This part of the report searches for the biaxial strain in the (0001) plane that gives Al4Ga2Sb4AsP (P3m1) a minimum direct gap of 1.395 eV, within 0.006 eV, based on calculations with PBE0@PBE in GPAW 26.7.0. These calculations start from crystal structures which had been relaxed with PBE beforehand. Only the settings -2.4, -1.6, -0.8 and 0 % were available for the runs.

Starting at -0.8 %, the calculation returns 1.362 eV. As the value so far is too low and one run gives no direction, a second calculation at 0 % was carried out, with the result 1.315 eV. The last two runs give a straight line that meets the target at roughly -1.36 %, and the run at the closest available setting, -1.6 %, gives 1.399 eV. This meets the target of 1.395 eV within the tolerance, which brought the search to an end.

All the runs discussed so far are summarised below in the sequence in which they were performed.

| strain (%) | minimum direct gap (eV) |
|---|---|
| -0.8 | 1.362 |
| 0 | 1.315 |
| -1.6 | 1.399 |